We searched for the pressure that brings the mean nearest-neighbour distance of HfO2 (P2_1/c) to 2.072 Å within 0.001 Å, using PET-MAD-S 1.6 in UPET. Runs are available only at 0, 3, 6 and 9 GPa.

Starting at 0 GPa, we obtain 2.074 Å.

3 GPa is run next, because the value is too high and pressure usually brings the atoms closer together. It gives 2.068 Å.

The search ends without a match. The target, 2.072 Å, lies between the results for the neighbouring settings 0 GPa and 3 GPa, yet both miss it by more than the tolerance. 0 GPa comes closest, at 2.074 Å. Linear interpolation puts the target near 1.0 GPa.